Tuning the in-plane stress of BaTiO3 (P4mm) by changing the biaxial strain in the (100) plane

Our goal was an in-plane stress of 1.2 GPa, within 0.3 GPa, for BaTiO3 (P4mm). The question was which biaxial strain in the (100) plane gave this, and we found out by calculation with WC in SIESTA. We restricted ourselves to -1, -0.5, +0.5 and +1 %, because no calculations could be carried out at any other setting.

The first run, at -0.5 %, gave -1.4 GPa.

At this point the value was too low. We knew that more stretching needs more tensile stress, so we chose +0.5 % as the next setting, on the side that this pointed to. It gave 1.2 GPa. The value lay within the tolerance, and the search was complete after two runs.